# A target density of states near the Fermi level among crystals that contain barium

The search covers 12 crystals that contain barium and stops at one whose density of states near the Fermi level is 0.249 states/eV per atom, within 0.020 states/eV per atom. Calculations use r2SCAN in GPAW 26.7.0, one candidate per run. The following table lists the mean nearest-neighbour distance for each candidate, taken from earlier calculations.

```
candidate	structure	mean nearest-neighbour distance (Å)
BaPt2	cubic Laves	3.0021
BaTiTe3	P6_3/mmc	2.9897
Ba2FeMoO6	Fm-3m	2.1473
BaCaPd4As4	I4/mmm	2.7252
BaPt5	P6/mmm	2.7869
BaAu5	P6/mmm	2.9332
BaSi2	CdI2 type	2.7386
BaCaPd4P4	I4/mmm	2.5863
BaMg2Pb	P4/mmm	3.3428
BaZn	CsCl type	3.5472
Ba2TaBiO6	P4/mmm	2.2550
BaGa5	P6/mmm	2.8552
```

Among crystals that contain barium, a larger mean nearest-neighbour distance mostly goes with a higher density of states near the Fermi level, according to earlier results. This guides the choice of candidates.

The first candidate is BaGa5, with a density of states near the Fermi level of 0.422 states/eV per atom. Since the value is above the target, a crystal with a smaller mean nearest-neighbour distance is chosen next. This is BaCaPd4P4, at 2.5863 Å, and it gives 0.304 states/eV per atom. The result is too high, so the next candidate has a smaller mean nearest-neighbour distance: Ba2TaBiO6, with 2.2550 Å. It gives 0.091 states/eV per atom. The search ends without a match. Based on the results so far and the rule that guided the search, the wanted crystal should have a mean nearest-neighbour distance between 2.2550 Å and 2.5863 Å, but none of the untried candidates falls in this range. The closest result came from BaCaPd4P4, with 0.304 states/eV per atom.